### Finding a set maximum gap near the Fermi level among point defects in crystals that contain magnesium

The question is which of 14 point defects in crystals that contain magnesium reaches a maximum gap near the Fermi level of 1.04 eV, within 0.06 eV. Each candidate is calculated in turn, with LDA in CP2K. Earlier calculations give the distance to the site's neighbours of each candidate. The table lists them.

```
candidate	crystal structure	defect	mean distance to neighbours (Å)
Mg2Ti3O8	P6_3mc	Ag-doped, cell of 26 atoms	2.10
MgZn3O4	P3m1	La-doped, cell of 32 atoms	2.23
Mg4CdS5	R3m	20% I	3.04
MgZnO2	Cm	Cd-doped, cell of 24 atoms	2.16
Mg6ZnCdO8	P2/m	6.25% F	2.24
MgGeP2	I-42d	25% Ag	2.44
MgSnAsP	I2_12_12_1	In-doped, cell of 32 atoms	2.57
Mg2Zn2CdO5	Cm	25% Y	2.12
Mg2ZnCdO4	Pm	12.5% Bi	2.27
Mg2ZnO3	P3m1	8.33% Al	1.80
MgSc2Se4	I4_1/amd	Bi-doped, cell of 28 atoms	2.74
MgPbSeS	P-6m2	12.5% Al, +1.6% biaxial strain in the (0001) plane	2.68
MgZn5O6	R3	16.7% Cl	2.42
MgZnAl4O8	F-43m	F-doped, cell of 28 atoms	2.07
```

The choice uses a trend seen before in point defects in crystals that contain magnesium. Crystals of this kind with a larger distance to the site's neighbours mostly have a smaller maximum gap near the Fermi level. Run 1 is for In-doped MgSnAsP. It gives 0.94 eV. The last result is too low, so the search moves to a smaller distance to the site's neighbours. MgZn5O6 with 16.7% Cl (2.42 Å) gives 1.27 eV. A linear estimate places the target near a distance to the site's neighbours of 2.52 Å. The next candidate is MgGeP2 with 25% Ag (2.44 Å), the closest of those remaining, with a result of 1.01 eV. This crystal meets the target. The search is complete.